For YScTa2O8 (P2), we look for the biaxial strain in the (001) plane at which the density comes to 7.022 g/cm³ within 0.020 g/cm³. All runs use PBEsol and are done in Quantum ESPRESSO 7.5. Runs can be done at -1.6, -0.8, 0, +0.8 and +1.6 %, but not at any setting in between or beyond.

We start at 0 % and get 7.171 g/cm³.

The current result is too high. Given that stretching a crystal usually lowers its density, the setting +1.6 % is the sensible next step, and it yields 7.031 g/cm³. That meets the target of 7.022 g/cm³. The search is complete after two runs.